# Search over share of Bi replaced by Sb for a target lattice parameter b in Bi6Te3Se4S2 (P-1)

For Bi6Te3Se4S2 (P-1), the share of Bi replaced by Sb was sought at which the lattice parameter b equals 7.2400 Å to within 0.0060 Å, using UPET with PET-OMat-S+D3(BJ). Runs can be carried out at 0, 33.3, 50 and 83.3 % and at no other settings.

An initial calculation at 50 % resulted in 7.2211 Å. The value falls short of the target, and with a single point the direction of change is unknown. A second calculation at 33.3 % gave 7.2523 Å. Between 33.3 % and 50 %, two adjacent settings, the target of 7.2400 Å is crossed, but neither result is close enough to it. The nearest value is 7.2523 Å, for 33.3 %. By linear interpolation, the target would be reached at about 40 %.